Which of the crystals of space group C2/m has the wanted minimum direct gap

We seek, among 8 crystals of space group C2/m, one with a minimum direct gap of 1.758 eV (tolerance 0.100 eV). Candidates are calculated one by one with r2SCAN+rVV10 in the unnamed plane-wave code. The crystal structures had previously been relaxed with PBEsol. The candidates are listed below with their mean atomic mass, which is known beforehand.

<table>
<tr><th>candidate</th><th>mean atomic mass (u)</th></tr>
<tr><td>Mg2As2O7</td><td>28</td></tr>
<tr><td>Na2Cu2MoO6</td><td>33</td></tr>
<tr><td>Sc7AlN8</td><td>28</td></tr>
<tr><td>Na2Cu2TeO6</td><td>36</td></tr>
<tr><td>Mg4ZnO5</td><td>24</td></tr>
<tr><td>Na2Cu2WO6</td><td>41</td></tr>
<tr><td>Pb7Te2S5</td><td>133</td></tr>
<tr><td>AlIn2Cu3O6</td><td>45</td></tr>
</table>

Among crystals of space group C2/m, a higher mean atomic mass has mostly gone with a smaller minimum direct gap in earlier results, and we use this to choose.

Starting with Pb7Te2S5, the calculated minimum direct gap is 0.493 eV. Too low, so AlIn2Cu3O6 is tried next, with its lower mean atomic mass of 45 u. Result: 1.676 eV. This crystal therefore meets the requirement, which ends the search.